At what biaxial strain in the (001) plane does the volume per atom of Si6GeC3 (Cm) reach 14.485 Å³, within 0.030 Å³? We answer this with PBEsol calculations in VASP. Runs are limited to -1, 0, +1 and +2 %, and no intermediate settings are available.

The first run, at 0 %, gives 14.115 Å³.

Physically, stretching a crystal usually gives it more volume. As the value so far is too low, the next run was made with +2 %, which yields 14.470 Å³.

With this, the target of 14.485 Å³ is met within the tolerance, and the search stops here.